This search looked for the biaxial strain in the (010) plane that gave CuSbSe2 (Pnma) a minimum direct gap of 1.36 eV, within 0.01 eV. The minimum direct gap was calculated with GLLB-SC, using GPAW 26.7.0. The atomic positions and cell shapes came from an earlier relaxation with PBE. The only settings at which runs could be carried out were -3, -2, -1 and 0 %.

The first setting tried was 0 %, and the result was 1.49 eV. The value from the first run was too high, and that run had been made at one end of the range of settings. This left only settings on one side, and of these -1 % was run next, giving 1.45 eV. From a straight line through the two most recent runs, the target lay at about -3.2 %. The next run was made at -3 %, the nearest available setting, and gave 1.32 eV. A linear estimate based on the last two runs gave about -2.4 %. The run at the nearest available setting, -2 %, gave 1.39 eV. No setting met the tolerance. Neighbouring settings -3 % and -2 % gave results on either side of 1.36 eV, yet both were too far from it. Of the two, -2 % came closest with 1.39 eV. Interpolating linearly between them gave an estimate of about -2.4 %.